Among 10 crystals that contain indium, a crystal with a maximum zone-centre phonon frequency without LO shift of 734.1 cm⁻¹ within 20.0 cm⁻¹ is sought. The candidates are calculated one after another with r2SCAN in VASP.

For all candidates the mean atomic mass is available beforehand, as given below.

| candidate | mean atomic mass (u) |
|---|---|
| Al2In (CdI2 type) | 56.3 |
| In2Ge (antifluorite) | 100.8 |
| InHg (R-3m) | 157.7 |
| AlIn (P4/mmm) | 70.9 |
| AlIn3As3P (P3m1) | 78.4 |
| GaIn2SbN2 (Imm2) | 74.9 |
| AlIn3 (Cu3Au type) | 92.9 |
| AlIn4N5 (I4/mmm) | 55.6 |
| GaInAsP (R3m) | 72.6 |
| Y3InN (Pm-3m) | 79.1 |

Earlier results indicate that, within crystals that contain indium, the maximum zone-centre phonon frequency without LO shift mostly falls as the mean atomic mass rises: those with a higher mean atomic mass have a lower maximum zone-centre phonon frequency without LO shift. The search was directed on this basis. The first candidate is AlIn, for which a maximum zone-centre phonon frequency without LO shift of 213.3 cm⁻¹ is obtained. The result lies below the target. Accordingly, AlIn4N5, whose mean atomic mass of 55.6 u is lower, is calculated next and gives 746.8 cm⁻¹. This crystal meets the target within the tolerance and is thus the one being looked for.